Share of Si replaced by Al as a means of setting the density of states near the Fermi level of Co2NiPtSi4 (Pm)

Calculations with MS2 in VASP are used to locate the share of Si replaced by Al at which the density of states near the Fermi level of Co2NiPtSi4 (Pm) reaches 0.333 states/eV per atom to within 0.006 states/eV per atom. All structures used here were relaxed beforehand with r2SCAN. Runs are limited to 0, 6.25, 12.5 and 25 %, and no intermediate settings are available.

The initial calculation at 6.25 % yields 0.224 states/eV per atom. This is too low, and a single run does not show which way to go, so a second run is made at 25 %. It gives 0.334 states/eV per atom. The result is within the tolerance of the target value, so no further runs are needed.